The question here is at which pressure the mean nearest-neighbour distance of ThAu2 (P6/mmm) reaches 2.8877 Å, within 0.0010 Å. We answer it with AM05 calculations in VASP. For this question the available settings are 0, 1.5, 3, 4.5 and 6 GPa. Intermediate values cannot be run.

Our starting point is 6 GPa, which gives 2.8659 Å. The result so far is too low, and pressure usually brings the atoms closer together. On that basis the search continues with 4.5 GPa, which returns 2.8726 Å. Following a straight line through the last two runs leads to roughly 1.1 GPa. The closest available setting, 1.5 GPa, yields 2.8876 Å. That is close enough to the target of 2.8877 Å, and the search stops after three runs.